Here the strain along [1-100] under uniaxial stress is varied until the band gap of Sb3AsSe3 (R3m) lies within 0.009 eV of 0.789 eV. Every run uses PBE+D3 and the program PySCF 2.15.1. All geometries were taken from earlier relaxations with PBE+D3(BJ). It should be borne in mind that the computations are limited to -2.4, -1.2, 0, +1.2 and +2.4 %.

The opening run is made at 0 %, and it returns 0.715 eV.

The value is below the target. One run alone does not show the direction to move in, so we try +2.4 % next and obtain 0.793 eV.

This meets the target of 0.789 eV within the tolerance, and the search ends after two runs.